Goal: a density of states near the Fermi level of 1.365 states/eV per atom (within 0.020 states/eV per atom) for PtRu2 (Immm), reached by changing the thickness of a film with (001) faces. Calculations were done with PBE in CP2K. Structure relaxation had been done in advance, with PBEsol. Calculations could be set up at 4.1, 8.2, 12.2 and 16.3 Å and at no other settings.

At 8.2 Å, the first calculation gave 1.586 states/eV per atom. The value was above the target. Since the direction was not yet known, we tried 4.1 Å next and got 1.705 states/eV per atom. This moved away from the target. We went to the other side, to 12.2 Å, and got 1.368 states/eV per atom. It lay within the tolerance, and the search stopped there.